Among 12 crystals that contain molybdenum, which has a Fermi velocity of 7.132 ×10⁵ m/s, within 0.200 ×10⁵ m/s? To find out, we calculated the Fermi velocity of one candidate at a time with PBE+SOC in FLEUR MaX-R8.1. We did not relax the structures again. They had already been relaxed with PBEsol.

The table below lists the mean atomic mass of each candidate, which is already known.

```
candidate           mean atomic mass (u)
NiMo2 (fluorite)                   83.53
TiMo2 (CdI2 type)                  79.92
IrMo (R-3m)                       144.09
NbMo2 (I4/mmm)                     94.94
WMo3 (P2/m)                       117.92
Ti2RuMo (P4/mmm)                   73.19
WMoC2 (P-3m1)                      75.95
CrMoC2 (P-3m1)                     42.99
VMoC2 (P-3m1)                      42.73
TiMoC2 (P-3m1)                     41.96
HfTiMo2 (P2/m)                    104.56
AgMo3 (Cu3Au type)                 98.93
```

Earlier results for crystals that contain molybdenum show that those with a higher mean atomic mass mostly have a higher Fermi velocity. We use this to guide the choice of candidates.

For the first candidate, Ti2RuMo, the calculation yields a Fermi velocity of 4.798 ×10⁵ m/s.

Since the result is too low, we moved to a higher mean atomic mass and calculated WMo3 (117.92 u), obtaining 7.085 ×10⁵ m/s.

That matches the target of 7.132 ×10⁵ m/s, so this is the crystal sought, found after two runs.